**Searching crystals of three elements for a target volume per atom**

Which of 13 crystals of three elements has a volume per atom of 19.0 Å³, within 0.7 Å³? Candidates were calculated one after another with MACE-MPA-0 in MACE 0.3.16. The mean atomic mass of each candidate is already known and listed below.

```
candidate  structure  mean atomic mass (u)
LaLuSe3         Pnma                   110
TiMnFe4        P-6m2                    54
InCo2Sb         C2/m                    89
Al2NiB6         R-3m                    20
GaWP              C2                    95
Y2Hf2O7         C2/m                    59
NiCu2Ru         Pmm2                    72
Al2AgAu           Pm                    90
Hf4CN           Cmmm                   123
In2Cd3Pt3       Pmm2                   144
Ga3InSb4          Cm                   101
ReMoB2         I-4m2                    76
Zn7SeS6         Imm2                    52
```

The choice of the next candidate was based on earlier results for crystals of three elements, in which a higher mean atomic mass mostly accompanies a larger volume per atom.

For Y2Hf2O7, the first candidate, the calculated volume per atom is 16.6 Å³. Next, ReMoB2 was chosen for its higher mean atomic mass of 76 u, since the previous value was too low. It yields 10.2 Å³. For ReMoB2, the value departs from the target despite the rule of thumb, showing that the mean atomic mass is not all that matters. We proceeded with the search. Being too low, the value calls for a higher mean atomic mass. For Hf4CN, with 123 u, the result is 16.0 Å³. The result falls short of the target. Moving to a higher mean atomic mass, we calculated In2Cd3Pt3 (144 u) and obtained 18.9 Å³. Accordingly, this is the crystal being sought, found after four runs.